# Biaxial strain in the (001) plane needed for a chosen minimum direct gap in SrTiO3 (I4/m)

Target: a minimum direct gap of 2.99 eV for SrTiO3 (I4/m), within 0.01 eV. I vary the biaxial strain in the (001) plane and calculate with PBEsol, using VASP. My choice is limited to -2, -1, 0, +1 and +2 %.

First run, at 0 %: 2.93 eV. Below the target. To find the direction, I add a run at -1 %. It gives 2.87 eV.

The last two points, joined by a straight line, put the target near +1.0 %. Closest available: +1 %. It gives 2.99 eV. That is within the tolerance, so I stop here.